**Finding the strain along [001] under uniaxial stress that gives TaNO (P2_1/c) a chosen volume per atom**

For TaNO (P2_1/c), the strain along [001] under uniaxial stress is varied until the volume per atom reaches 10.84 Å³ within 0.01 Å³, with each run calculated by PBE in SIESTA. At settings other than -3.6, -2.4, -1.2 and 0 %, no runs could be done.

Starting at 0 % gives a value of 10.88 Å³.

Up to this point the value was too high. It is known that stretching a crystal usually gives it more volume, so the search moved to -2.4 % and obtained 10.74 Å³.

A linear estimate from the last two runs puts the target at about -0.7 %, so the next run is at -1.2 %, the nearest setting available. It gives 10.81 Å³.

No available setting meets the target. The results for -1.2 % and 0 % enclose 10.84 Å³, yet both lie outside the tolerance. Of these, -1.2 % comes closest with 10.81 Å³. Interpolating in a straight line gives about -0.7 % for the setting that would match.